The task is to find which of 12 films that contain magnesium has a surface energy of 0.60 J/m², within 0.08 J/m². The surface energy is calculated for one candidate at a time with r2SCAN in the unnamed code. Values of mean nearest-neighbour distance for each candidate, from earlier calculations, are listed below.

```
candidate          crystal structure    film  mean nearest-neighbour distance (Å)
MgCdHg3S5(100)                  Imm2   8.3 Å                               2.4663
MgGaInO4(11-20)                  R3m   5.0 Å                               1.9387
BaMg2As2(11-20)                P-3m1   8.9 Å                               2.7490
MgHgS2(010)                       Cm   4.1 Å                               2.3988
MgZnHgTe3(11-20)                P3m1   4.5 Å                               2.6528
Mg2SnO4(100)                    Pbam  13.0 Å                               1.9945
Mg4NiO5(100)                    C2/m   8.6 Å                               1.9742
ScAlMgO4(11-20)                  R3m   8.2 Å                               1.8939
Na4MgTe2Cl2(100)              I4/mmm  11.8 Å                               2.7405
MgZn4O5(100)                    C2/m   4.3 Å                               1.8709
MgTe(11-20)                NiAs type   8.4 Å                               2.8659
Mg2Zn3CdO6(10-10)               P31m  14.9 Å                               1.9552
```

The selection uses a trend from earlier results for films that contain magnesium: where the mean nearest-neighbour distance is larger, the surface energy is mostly lower. The first candidate is MgZnHgTe3(11-20). Its surface energy comes out as 0.22 J/m². Too low. Moving to a smaller mean nearest-neighbour distance, the next run is MgCdHg3S5(100) (mean nearest-neighbour distance 2.4663 Å), with a result of 0.35 J/m². Fitting a straight line to the last two points, the target corresponds to a mean nearest-neighbour distance near 2.1076 Å. Mg2SnO4(100), at 1.9945 Å, is the nearest candidate left and yields 1.81 J/m². The linear estimate is a mean nearest-neighbour distance of about 2.3855 Å. Among the candidates not yet calculated, MgHgS2(010) is closest with 2.3988 Å. It gives 0.38 J/m². The four runs completed do not yield the wanted crystal. Taken together with the search rule, they bound its mean nearest-neighbour distance between 1.9945 Å and 2.3988 Å. None of the candidates not yet computed has a mean nearest-neighbour distance in that interval, so the search stops here. The closest result was MgHgS2(010)'s, at 0.38 J/m².